Using PBE in SIESTA, we calculate the net spin moment per atom of one candidate after another from 11 films with (0001) faces until one comes within 0.060 μB of 0.395 μB. The crystal structures had been relaxed beforehand with another method, PBEsol. Each candidate's density of states near the Fermi level, known from earlier work of this kind, is given in the table that follows.

```
candidate        crystal structure                     film  DOS within 0.2 eV of the Fermi level (states/eV per atom)
FeCo2(0001)                  P-3m1                   12.1 Å                                                       1.20
VAlO3(0001)                    R-3                    9.1 Å                                                       0.73
Co2Pd(0001)                      –  12 Å, Pd at the surface                                                       0.87
V2O3(0001)                    R-3c                    9.5 Å                                                       0.49
Ta5Co9Ag6(0001)                  –  10 Å, Ag at the surface                                                       0.65
Fe2O3(0001)                   R-3c                    4.4 Å                                                       1.12
TaCo3(0001)                      –  10 Å, Co at the surface                                                       0.85
Fe3Sn(0001)               P6_3/mmc                    8.5 Å                                                       0.79
Co2Ir(0001)                      –  12 Å, Ir at the surface                                                       0.98
Co3W(0001)                P6_3/mmc                    8.1 Å                                                       0.95
CrSn2(0001)                 P6_222                   12.4 Å                                                       0.70
```

Since earlier results for films with (0001) faces show the net spin moment per atom mostly to be larger when the density of states near the Fermi level is higher, the candidates are chosen with this in mind. The search begins with Ta5Co9Ag6(0001), for which the calculation gives 0.104 μB. The result is below the target. We therefore move to a higher density of states near the Fermi level and take VAlO3(0001) (0.73 states/eV per atom), which gives 0.400 μB. This is the crystal that was sought, so the search stops after two runs.